This memo tracks a search through 9 films that contain nitrogen for a band gap of 2.592 eV, within 0.100 eV. Each candidate is run separately with r2SCAN in the unnamed code.

We already have the mean nearest-neighbour distance of every candidate from earlier calculations. The table sums it up.

```
candidate	crystal structure	film	mean nearest-neighbour distance (Å)
Nb2N3(10-10)	P-3m1	7.8 Å	1.803
Mg2SbN3(100)	Cmc2_1	15.4 Å	1.997
AlBN2(010)	Pmc2_1	10.1 Å	1.656
GaAlN2(11-20)	R3m	9.4 Å	1.859
Ti2N(100)	rutile	14.9 Å	2.053
AlBPN(11-20)	P3m1	9.5 Å	1.716
ZnGeN2(11-20)	R3m	9.7 Å	1.844
Zr3HfN4(100)	Imm2	6.3 Å	2.135
HfN(10-10)	NiAs type	5.4 Å	2.174
```

Earlier work on films that contain nitrogen gives a useful rule of thumb: larger mean nearest-neighbour distance, mostly smaller band gap. That is what steers the next pick.

Starting with Ti2N(100), we get a band gap of 0.000 eV. The result is below target, so a smaller mean nearest-neighbour distance is called for. AlBN2(010) has 1.656 Å and comes out at 2.559 eV. Done. AlBN2(010) gives 2.559 eV, close enough to 2.592 eV, and it took two runs.